**Solution: the biaxial strain in the (0001) plane needed for a given minimum direct gap of TaAgN2 (R-3m)**

We look for the biaxial strain in the (0001) plane that brings the minimum direct gap of TaAgN2 (R-3m) to 1.768 eV, allowing a deviation of 0.005 eV. Each run uses mBJ in VASP 6.6.1. All crystal structures had first been relaxed with r2SCAN, and the calculations start from these. Calculations can only be carried out at the following settings: -1, 0, +1 and +2 %.

The first run, at 0 %, gives 1.736 eV.

Too low so far. To learn which way the value moves, we make a second run at +2 %, which gives 1.794 eV.

The linear estimate from the last two runs is about +1.1 %. The closest setting we can use is +1 %, and there the result is 1.771 eV.

The search is therefore complete after three runs, with the result within the tolerance.